**Finding the share of Si replaced by Ge that gives Si (diamond) a chosen density**

The question is which share of Si replaced by Ge brings the density of Si (diamond) to 4.61 g/cm³, within 0.10 g/cm³. Calculations with revPBE in GPAW answer it. The available settings are 0, 25, 50, 87.5 and 100 %. No others can be run.

Run one is at 25 %. It gives 3.02 g/cm³. The value is too low, and one run gives no direction. So the next run is at 50 %. It gives 3.73 g/cm³.

The linear estimate from the last two runs is about 81 %. The closest setting on offer is 87.5 %. The result is 4.65 g/cm³. This meets the target of 4.61 g/cm³ within the tolerance. The search stops after three runs.